Goal: among 14 crystals that contain indium, find one with a band gap of 4.03 eV within 0.10 eV. The band gap is computed with SCAN in VASP for one candidate after another. The crystal structures were relaxed beforehand with PBEsol. For each candidate I already have the mean atomic mass:

| candidate | mean atomic mass (u) |
|---|---|
| In2SbP (P3m1) | 96 |
| GaInAgPt (F-43m) | 122 |
| GaInO3 (Cm) | 47 |
| InCdPtPb (F-43m) | 157 |
| GaIn3N4 (P6_3mc) | 59 |
| AlGaIn2O6 (P-6m2) | 42 |
| Al5InN6 (C2/m) | 28 |
| ScAlGaInS6 (R3) | 45 |
| SrIn2P2 (P6_3/mmc) | 76 |
| AlIn3As2P2 (Cm) | 73 |
| Al2In5As6P (Imm2) | 79 |
| InAs (rock salt) | 95 |
| Rb2InAgBr3Cl3 (Fmm2) | 74 |
| Ce2InO2 (I4/mmm) | 85 |

Earlier results for crystals that contain indium show that those with a higher mean atomic mass mostly have a smaller band gap. This relation guides the choice among the candidates.

For ScAlGaInS6, the first candidate, I get 2.07 eV. That is too low, so the next candidate should have a lower mean atomic mass. I chose Al5InN6, whose mean atomic mass is 28 u. It gives 4.06 eV. The result meets the target value 4.03 eV, so this is the crystal I was looking for.